Which of 15 crystals of two elements has a band gap of 3.645 eV, within a tolerance of 0.300 eV? To answer this, the band gap is computed for each candidate in turn with PBE0 in VASP 6.6.1. Structural relaxation preceded these calculations and was performed with PBEsol. Each candidate's mean atomic mass has been determined previously and is shown below.

| candidate | mean atomic mass (u) |
|---|---|
| AlF3 (ReO3 type) | 21.0 |
| HgTe (wurtzite) | 164.1 |
| GeO2 (C2/c) | 34.9 |
| SiO2 (Fddd) | 20.0 |
| Na3Bi (P6_3/mmc) | 69.5 |
| PdO (P4_2/mmc) | 61.2 |
| SnO2 (P4_2/nmc) | 50.2 |
| K2O (antifluorite) | 31.4 |
| V2O5 (Pmmn) | 26.0 |
| SiGe3 (P3m1) | 61.5 |
| GaN (zinc blende) | 41.9 |
| SiGe7 (P3m1) | 67.1 |
| Gd2O3 (P-3m1) | 72.5 |
| CdO (wurtzite) | 64.2 |
| Li2Se (antifluorite) | 31.0 |

Prior results for crystals of two elements suggest that the band gap is mostly smaller where the mean atomic mass is higher, and the search makes use of this relation.

Starting with SiGe3, the calculated band gap amounts to 1.391 eV. Because this value is below the target, the next calculation concerns K2O, whose mean atomic mass is lower, at 31.4 u. It returns 3.905 eV. Accordingly, this is the crystal sought, and no further candidates need to be examined.